For GeSnTe2 (R-3m), we seek the biaxial strain in the (11-20) plane that brings the in-plane stress to 0.92 GPa, allowing a deviation of 0.20 GPa. The values come from MACE 0.3.16 calculations with MACE-MPA-0. Calculations are available at -2, -1, +1 and +2 % and at no other settings.

We begin at +2 %, where the calculation yields 1.58 GPa.

The value so far is too high. Since more stretching needs more tensile stress, the next setting is +1 %, which gives 0.81 GPa. That is close enough to the target of 0.92 GPa, so no further run is needed.